Among 13 crystals that contain gallium, I want the one whose effective hole mass comes to 0.592 mₑ within 0.050 mₑ. The effective hole mass is calculated with PBE in CP2K 2026.2, candidate by candidate. Structure relaxation was done earlier, with PBEsol.

I collect the minimum direct gap of each candidate from earlier calculations in the table below.

| candidate | structure | minimum direct gap (eV) |
|---|---|---|
| YGa3N4 | Amm2 | 1.455 |
| Ga5AsP4 | R3m | 1.329 |
| Sc2Al3Ga3N8 | Pm | 2.864 |
| YAlGa2N4 | P3m1 | 2.097 |
| AlGaB2N4 | Cm | 4.015 |
| AlGaIn2O6 | P-6m2 | 2.170 |
| YGaN2 | P-4m2 | 1.837 |
| Sc4GaN5 | C2/m | 1.279 |
| AlGa5As3P3 | Pmm2 | 1.297 |
| Ga3InB2P6 | P-4m2 | 0.422 |
| AlGa4N5 | I-4 | 2.205 |
| AlGa2AsP2 | Imm2 | 1.609 |
| Ga7As3P4 | Cm | 1.176 |

My choice follows earlier results for crystals that contain gallium, in which a larger minimum direct gap mostly came with a larger effective hole mass.

I start with Ga5AsP4: 0.199 mₑ. Below target, so I go to YGaN2, with a larger minimum direct gap of 1.837 eV, and get 1.361 mₑ. Drawing a straight line through the last two points, I expect the target near a minimum direct gap of 1.501 eV. I take YGa3N4 (1.455 eV) and get 1.306 mₑ. Stopping the search. The rule I followed, together with the results so far, points to a minimum direct gap between 1.329 eV and 1.455 eV for the crystal I am after. I have no untried candidate in that window. Of everything I computed, Ga5AsP4 came closest, at 0.199 mₑ.